Screening crystals of space group Pm for a wanted volume per atom

Out of 12 crystals of space group Pm, which one has a volume per atom of 9.7 Å³, to within 0.6 Å³? I calculated the candidates one by one with PBEsol in VASP 6.6.1.

Each candidate's mean atomic mass is known beforehand and shown below.

| candidate | mean atomic mass (u) |
|---|---|
| CoNiSiGe | 54.59 |
| AlInAsP | 61.92 |
| Al3InS4 | 40.50 |
| HfTi2IrSi4 | 72.35 |
| Ti4Nb2C3N3 | 37.94 |
| VNiSiGe | 52.59 |
| Al3CoNiCu | 43.69 |
| Ga3InSb3P | 90.03 |
| Zr2CN | 52.12 |
| ZrHfTiPb3O9 | 72.21 |
| Ta2Nb2Si3Ge | 88.07 |
| Mn3CoB4 | 33.37 |

Earlier results show that, for crystals of space group Pm, those with a higher mean atomic mass mostly have a larger volume per atom. The choice of candidates follows this.

First up is Mn3CoB4, and its volume per atom is 7.9 Å³. That falls short, so the next candidate is Ti4Nb2C3N3, with a higher mean atomic mass of 37.94 u. Its result is 10.0 Å³. With this result the crystal counts as a match for 9.7 Å³, and no further candidates need to be checked.